The biaxial strain in the (0001) plane at which the mean nearest-neighbour distance of Al3GaO6 (R-3) reaches 1.847 Å, within 0.002 Å, is sought by calculations with PBEsol in VASP 6.6.1. Calculations are available for -2, -1, 0, +1 and +2 % only.

Starting at 0 %, a value of 1.869 Å is obtained. So far the value is too high. -2 % is tried next, since stretching a crystal usually moves its atoms apart. It gives 1.848 Å. With this, the tolerance is satisfied. In total, two runs were made.